This section locates the strain along [100] under uniaxial stress at which the calculated band gap of Ge4Se3S (Pm) equals 2.165 eV, within 0.003 eV. All runs use PBEsol0 in PySCF. All structures had been relaxed with r2SCAN+rVV10 prior to these calculations. Only the settings -1, 0, +1 and +2 % are admissible for the calculations.

We start at 0 % and obtain 2.157 eV. With the result below the target and only one point available, a run at +1 % tests the direction. It returns 2.107 eV. The wrong direction was taken, so the next run lies on the other side, at -1 %. It gives 2.171 eV. The target of 2.165 eV lies between the results for the neighbouring settings -1 % and 0 %, but neither is within the tolerance. The closest is -1 %, with 2.171 eV. Linear interpolation between the two places the target at about -0.6 %.